This section searches 12 crystals of space group Fmmm that contain oxygen for a formation energy of -2.48 eV/atom, with a tolerance of 0.09 eV/atom. The formation energy is calculated for each candidate in turn, with PBEsol in VASP 6.6.1. Earlier calculations provide the mean nearest-neighbour distance for all candidates, shown in the table.

```
candidate      mean nearest-neighbour distance (Å)
HfGeO4                                      1.7969
Li2CuAuO2                                   1.9136
SnSiO4                                      1.7125
TiTaN2O                                     2.0126
La2FeO4                                     2.1276
Li2AgAuO2                                   1.9863
Pd2SeO                                      2.1945
HfSiO4                                      1.7213
ZrSi4GeSn2O16                               1.8575
ZrSiO4                                      1.7282
Cs2AgAuO2                                   2.3230
TaSbN2O                                     2.0611
```

Among crystals of space group Fmmm that contain oxygen, a larger mean nearest-neighbour distance has mostly gone with a higher formation energy in earlier results, and the search uses this as a guide.

The calculation for ZrSiO4, the first candidate, gives -3.00 eV/atom.

That is too low, so a crystal with a larger mean nearest-neighbour distance comes next: HfGeO4, whose mean nearest-neighbour distance is 1.7969 Å. It gives -2.46 eV/atom.

This is the crystal the search was looking for, found after two runs.